We look among 17 crystals of three elements for one whose density equals 8.8 g/cm³ to within 0.4 g/cm³. Each candidate in turn receives an LAK calculation in VASP 6.6.1.

Each candidate comes with a known mean atomic mass, listed here.

| candidate | mean atomic mass (u) |
|---|---|
| GdScO3 (P3m1) | 50.04 |
| AlGa3Ir4 (Im-3m) | 125.63 |
| Pb2TeSe (P3m1) | 155.24 |
| SrPbO3 (cubic perovskite) | 68.56 |
| Ta2SiGe (Pmmm) | 115.65 |
| Hg2TeSe (P3m1) | 151.94 |
| Zr2NbO6 (Immm) | 41.26 |
| Al5BAs6 (P3m1) | 49.60 |
| SiGe2Pb (Pmm2) | 95.14 |
| Li2GaPt (F-43m) | 69.67 |
| TaWN (P3m1) | 126.27 |
| TiWC2 (R-3m) | 63.93 |
| AlCuO2 (R-3m) | 30.63 |
| BaWO3 (cubic perovskite) | 73.83 |
| Ta2NbSb (Ama2) | 144.14 |
| Li2BrCl (P4/mmm) | 32.31 |
| NbWMo2 (F-43m) | 117.16 |

Among crystals of three elements, a higher mean atomic mass mostly goes with a higher density, as earlier results show. The search uses this relation to choose its candidates.

1. The first candidate is NbWMo2, and its density comes out as 11.5 g/cm³.
2. Since the result exceeds the target, the next candidate has a lower mean atomic mass. We take BaWO3 (73.83 u) and find 9.0 g/cm³.

The result meets the target of 8.8 g/cm³, so this crystal is the one sought.